The biaxial strain in the (110) plane needed for a set volume per atom of ScAl3 (Cu3Au type)

Goal: the biaxial strain in the (110) plane at which ScAl3 (Cu3Au type) has a volume per atom of 15.905 Å³, within 0.070 Å³. Calculations with LDA in VASP 6.6.1. Choice of setting is restricted to -4.5, -3, -1.5 and 0 %.

Run 1, at 0 %, gives 16.464 Å³. The value is too high. Since stretching a crystal usually gives it more volume, the next setting is -1.5 %, which gives 16.096 Å³. Still short of the target. Continuing to -3 % gives 15.739 Å³. No match. The target of 15.905 Å³ sits between the results for the adjacent settings -3 % and -1.5 %, both outside tolerance. -3 % is closest with 15.739 Å³. A straight line between the two results meets the target at roughly -2.3 %.